**Looking through crystals that contain oxygen for the target Young's modulus**

Goal: find which of 15 crystals that contain oxygen has a Young's modulus of 44 GPa, within 6 GPa. We calculate the Young's modulus one candidate at a time with MACE-MPA-0 in MACE 0.3.16.

The volumes per atom of the candidates come from earlier calculations and are listed below.

```
candidate           volume per atom (Å³)
Zn3SeO2 (Imm2)                     15.28
LiTiSnBiO6 (R3)                    12.38
La2O3 (P-3m1)                      16.51
Ru3WO8 (Cmmm)                      11.21
LaSc2AlO6 (R32)                    12.72
Sr2TaRuO6 (P4/mmm)                 13.29
Ga2Ge2O7 (C2/c)                    12.53
CsRbTl2Bi4O8 (C2)                  25.95
CdCu2SiO4 (P-3m1)                  12.11
KLi2AuO2 (Ama2)                    15.60
Cd4SiSnO8 (I-4)                    15.31
FeAsO4 (Cmcm)                      12.32
ZrSiN2O (Cc)                       15.63
Ca2LiReO6 (Fm-3m)                  11.65
Hf2VRuO8 (Cmm2)                    11.76
```

The choice follows a trend from earlier results: in crystals that contain oxygen, the volume per atom and Young's modulus mostly move in opposite directions, so a larger volume per atom points to a lower Young's modulus. KLi2AuO2 goes first, with a Young's modulus of 18 GPa. Too low. We pick Sr2TaRuO6 with a smaller volume per atom of 13.29 Å³ and obtain 174 GPa. A straight line through the last two results puts the target at a volume per atom of about 15.21 Å³. Of the candidates left, Zn3SeO2 comes nearest (15.28 Å³) and gives 84 GPa. That is too high, so we move to a crystal with a larger volume per atom: Cd4SiSnO8, at 15.31 Å³. It gives 43 GPa. That settles it. This crystal is the one sought, found after four runs.